Runs with rSCAN in GPAW search for the pressure that brings the density of RbBr (rock salt) to 3.289 g/cm³, within 0.040 g/cm³. The available settings are 0, 1.5, 3 and 4.5 GPa, and nothing in between can be run.

At 3 GPa, the first result is 3.846 g/cm³. Because pressure raises the density, a value that is too high calls for a move toward 0 GPa. There the result is 3.316 g/cm³. That is within the tolerance of the target, so the search ends.